**Finding the pressure that gives Pt3Sn (Cu3Au type) a chosen Young's modulus**

For Pt3Sn (Cu3Au type), the question is which pressure gives a Young's modulus of 226.92 GPa within 3.00 GPa. It is answered with PET-OMAD-S calculations, run in UPET 0.3.1. Only the settings 0, 3, 6, 9 and 12 GPa are available for runs.

The result of the first run, at 0 GPa, is 166.71 GPa. The search began at the edge of the available settings, where the result came out too low. This leaves one direction open, and the run with 3 GPa gives 177.55 GPa. Moving on in the same direction, the next run at 6 GPa gives 191.44 GPa. Following a straight line through the last two runs, the target lies near 13.7 GPa. The next run uses 12 GPa, the nearest setting, and gives 225.57 GPa. Since this falls within the tolerance, the search is complete after four runs.